Searching crystals that contain magnesium for a given minimum direct gap

This entry searches 14 crystals that contain magnesium for a minimum direct gap of 0.7 eV within 0.1 eV, calculating one candidate at a time by HSE06@PBE in GPAW 26.7.0. Before these calculations I relaxed the crystal structures with a different method, PBEsol. For every candidate I already have the mean atomic mass, as the following table shows.

| candidate | structure | mean atomic mass (u) |
|---|---|---|
| MgZnSn2O6 | R3 | 42.3 |
| Mg3Zn2CdSe6 | P3m1 | 65.8 |
| MgCdSn2As4 | I-4 | 84.2 |
| MgAl2GeN4 | I-4 | 25.9 |
| Ba2MgSO6 | Fm-3m | 42.7 |
| MgAg2SiS4 | I-4 | 49.5 |
| MgGa2O4 | spinel | 32.5 |
| KMgP | P4/nmm | 31.5 |
| MgGeS3 | R-3 | 38.6 |
| MgCdS2 | P-4m2 | 50.2 |
| Mg6TeSe3S2 | P3m1 | 47.9 |
| MgZnGeSnO6 | R3 | 37.7 |
| MgZnO2 | R-3m | 30.4 |
| Mg2ZnCdS4 | Cm | 44.3 |

In earlier results for crystals that contain magnesium, crystals with a higher mean atomic mass mostly had a smaller minimum direct gap. I rely on this when picking the next candidate. For MgGeS3, the first candidate, the result is 1.9 eV. To bring the value down I take MgCdS2, whose mean atomic mass of 50.2 u is higher. It yields 3.1 eV. The result for MgCdS2 moved away from the target, against the rule of thumb, so mean atomic mass is not all that counts. I continue the search. To bring the value down I take MgCdSn2As4, whose mean atomic mass of 84.2 u is higher. It yields 0.7 eV. The search is complete after three runs, since this is the crystal sought.